Target: a band gap of 2.746 eV, within 0.200 eV. Candidates: 13 crystals that contain silicon. Each is calculated in turn with TASK in GPAW 26.7.0. The crystal structures come from an earlier relaxation with HSE06.

Known mean atomic mass for each candidate:

```
candidate	mean atomic mass (u)
CdSiP2 (I-42d)	50.61
SiGe4Sn3C8 (Fmm2)	48.18
ZnCu2SiTe4 (I-42m)	91.37
ZnSiSbAs (C2)	72.54
HfSiO4 (I4_1/amd)	45.10
CuAgHgSiTe4 (I-4)	113.81
Mg2SiGeO6 (C2/m)	24.53
CaAu2SiS4 (I222)	73.79
ZnCuAgSiS4 (I-4)	49.14
SrAu2SiS4 (I222)	79.74
MgCu2SiS4 (Pmn2_1)	38.47
Hf2SiGeO8 (P2/c)	48.81
Au2SiPbS4 (I222)	94.68
```

For crystals that contain silicon, earlier results indicate that the band gap is mostly smaller where the mean atomic mass is higher. The search uses this to decide which candidate to try.

Run 1 is MgCu2SiS4. Its band gap comes out as 3.004 eV. The result is above the target. HfSiO4 has a higher mean atomic mass (45.10 u) and is tried next. It gives 6.879 eV. The rule of thumb fails for HfSiO4. Its result lies further from the target. Other things than the mean atomic mass matter too. Search continues. Because the last result is too high, Au2SiPbS4 was taken next, as its mean atomic mass of 94.68 u is higher, and the calculation gives 2.688 eV. That matches 2.746 eV. Search done after three runs.